The question considered here is which of 11 crystals of space group P3m1 that contain platinum has a density of 14.37 g/cm³, within 0.20 g/cm³. The density is calculated for one candidate at a time with EAM in LAMMPS.

The following table gives the mean atomic mass of every candidate, which is available beforehand:

| candidate | mean atomic mass (u) |
|---|---|
| CoNi4Cu2Pt | 77.0 |
| NiCuPt | 105.8 |
| Fe3Co10Pt | 68.0 |
| Fe2Co7Pt | 71.9 |
| CoNi2Cu2Pt | 83.1 |
| AlCuPt2 | 120.2 |
| Co2NiPt | 92.9 |
| FeCoNi9Pt | 69.8 |
| CoNiCu3Pt | 83.9 |
| Al6CoPt3 | 80.6 |
| FeNiPt2 | 126.2 |

Within crystals of space group P3m1 that contain platinum, earlier calculations show that a higher density mostly accompanies a higher mean atomic mass. Candidates are chosen with this in mind. The first calculation concerns Fe3Co10Pt, and the result is 9.87 g/cm³. Being too low, this result points to a crystal with a higher mean atomic mass. The choice falls on NiCuPt (105.8 u), which yields 14.35 g/cm³. This crystal is the one sought, and the search concludes after two runs.